**The share of Ti replaced by Hf at which Ti2SiGe (Pmmm) attains a chosen mean nearest-neighbour distance**

Using VASP 6.6.1 with PBE, we looked for the share of Ti replaced by Hf at which Ti2SiGe (Pmmm) attains a mean nearest-neighbour distance of 2.705 Å, accepting results within 0.002 Å. Runs are available at 0, 25, 50, 75 and 100 % and at no other settings.

Beginning at 50 %, we find 2.702 Å. This is too low. We needed a second point to see which direction helps and chose 25 %, which gives 2.663 Å. This was a step in the wrong direction. Going to the other side instead, at 100 %, gives 2.728 Å. From a straight line through the last pair of results, the target should be reached near 73 %. The nearest setting available to us is 75 %, and it yields 2.706 Å. This is close enough to 2.705 Å to satisfy the tolerance, and the search stops at this point.